### Locating the biaxial strain in the (10-10) plane at which Cu6PtRh (P-6m2) reaches a target in-plane stress

At which biaxial strain in the (10-10) plane does the in-plane stress of Cu6PtRh (P-6m2) reach 1.748 GPa, within 0.400 GPa? This is answered with PBE calculations in GPAW. The available settings are limited to -2, -1, +1 and +2 %.

Starting at +2 %, the calculation gives 3.271 GPa. The value is too high. Since more stretching needs more tensile stress, the next setting is -1 %, which gives -1.870 GPa. A straight line through the last two runs reaches the target at about +1.1 %. The nearest available setting, +1 %, gives 1.654 GPa. The target was 1.748 GPa. This result is within tolerance, and the search stops here.